This search determined the share of Ca replaced by Sr at which the longitudinal speed of sound of Ca3SbN (Pm-3m) equalled 5.36 km/s within 0.06 km/s, using PBEsol in VASP. The available settings were limited to 0, 33.3, 66.7 and 100 %, and no runs were made at other values.

A first calculation at 0 % yielded 5.91 km/s.
The value from the first run was too high, and that run had already used a setting at the limit of the range. This left settings on one side only. The run with 33.3 % gave 5.38 km/s.
The target of 5.36 km/s was thereby met within the tolerance, and the search ended after two runs.